### How to screen crystals that contain aluminium for a target Debye temperature

In this example, the question is which of 12 crystals that contain aluminium has a Debye temperature of 375.83 K, within 10.00 K. We calculate the Debye temperature for one candidate at a time, using MACE-MPA-0 in MACE 0.3.16. To guide the choice, the table below gives the known mean atomic mass for every candidate.

```json
[
  {"candidate": "AlGa3Sb2P2", "structure": "Amm2", "mean atomic mass (u)": 67.7},
  {"candidate": "Al2CoNi", "structure": "P2/m", "mean atomic mass (u)": 42.9},
  {"candidate": "Zr3Al3Cu2Rh", "structure": "P-62m", "mean atomic mass (u)": 65.0},
  {"candidate": "Ti2AlCu", "structure": "I4/mmm", "mean atomic mass (u)": 46.6},
  {"candidate": "Al8Bi3Sb3P2", "structure": "P3m1", "mean atomic mass (u)": 79.4},
  {"candidate": "Al5CoNi", "structure": "Cm", "mean atomic mass (u)": 36.1},
  {"candidate": "AlGaInAs3", "structure": "Imm2", "mean atomic mass (u)": 72.7},
  {"candidate": "AlGaB2N4", "structure": "Cm", "mean atomic mass (u)": 21.8},
  {"candidate": "Sc6Al2O", "structure": "Fm-3m", "mean atomic mass (u)": 37.7},
  {"candidate": "AlIn2TlSb4", "structure": "P-4m2", "mean atomic mass (u)": 118.5},
  {"candidate": "HfTi3Al2C2", "structure": "P3m1", "mean atomic mass (u)": 50.0},
  {"candidate": "AlGa", "structure": "Aem2", "mean atomic mass (u)": 48.4}
]
```

Earlier results for crystals that contain aluminium show that those with a higher mean atomic mass mostly have a lower Debye temperature. We can use this to guide the choice.

To start, we calculate AlGa3Sb2P2 and obtain 304.91 K. This is too low, so a crystal with a lower mean atomic mass is taken next: Zr3Al3Cu2Rh, with 65.0 u. It gives 374.47 K. This crystal matches the target, which ends the search after two runs.